Using rev-vdW-DF2 in VASP 6.6.1, the biaxial strain in the (0001) plane was adjusted from run to run to bring the volume per atom of GeSb2Te4 (R3m) to 32.375 Å³, within 0.070 Å³. The available settings are limited to -2, -1, 0, +1 and +2 %.

The first run, at 0 %, gives 31.686 Å³.

The current value is too low, and stretching a crystal usually gives it more volume. The search therefore continued with +2 %, which produced 32.396 Å³. This is within the tolerance of the target, so the search ends here.